Our question is which of 11 crystals that contain lead has a minimum direct gap equal to 1.123 eV, within a tolerance of 0.060 eV. We answer it by calculating one candidate at a time, with RPBE in SIESTA.

We start from earlier calculations, which provide the volume per atom of each candidate. The following table summarizes them.

```
candidate    structure  volume per atom (Å³)
Mg2PbSe3         P-3m1                25.132
ZrSnPb2O6         P4mm                15.056
CdPbTeSe           R3m                30.660
BaTi2PbO6       P4/mmm                13.107
HfPbSO2         P4/mmm                18.183
Cs2PbCl6         Fm-3m                36.380
TaPb2BiS6         C2/m                26.286
PbSe       zinc blende                42.796
ZrHfPb2O6         P4mm                15.125
CdPb2S3          P-3m1                26.020
SrTi2PbO6       P4/mmm                12.680
```

Earlier results for crystals that contain lead show that those with a larger volume per atom mostly have a smaller minimum direct gap. We use this trend to guide our choice.

To begin with, we calculate ZrHfPb2O6 and find a minimum direct gap of 2.425 eV.

Since the value is too high, the next candidate should have a larger volume per atom. We take Cs2PbCl6 (36.380 Å³) and find 1.084 eV.

This crystal meets the target within the tolerance, which concludes the search.